Which of 11 crystals of space group P6_3mc had a minimum direct gap of 9.330 eV, within 0.090 eV? To find out, we calculated the minimum direct gap of one candidate at a time, using PBE+D3 in CP2K.

Before starting, we collected the mean nearest-neighbour distance of every candidate from earlier calculations, as shown in the following table.

<table>
<tr><th>candidate</th><th>mean nearest-neighbour distance (Å)</th></tr>
<tr><td>SiPbC2</td><td>1.98</td></tr>
<tr><td>ZnSe</td><td>2.46</td></tr>
<tr><td>ZnS</td><td>2.34</td></tr>
<tr><td>SnSeS</td><td>2.67</td></tr>
<tr><td>CdS</td><td>2.54</td></tr>
<tr><td>SiSnC2</td><td>1.96</td></tr>
<tr><td>ZnO</td><td>2.00</td></tr>
<tr><td>SnO2</td><td>2.14</td></tr>
<tr><td>GaInS2</td><td>2.45</td></tr>
<tr><td>GaInSe2</td><td>2.58</td></tr>
<tr><td>H4NF</td><td>1.15</td></tr>
</table>

We used a trend seen in earlier results for crystals of space group P6_3mc: those with a larger mean nearest-neighbour distance mostly had a smaller minimum direct gap. This guided which candidate we picked. As the first candidate we took ZnS. The result was 2.106 eV. We were below the target. Following the rule of thumb, we tried H4NF, whose mean nearest-neighbour distance of 1.15 Å is smaller. The result was 9.382 eV. With 9.382 eV, H4NF reached the target, so we stopped after two runs.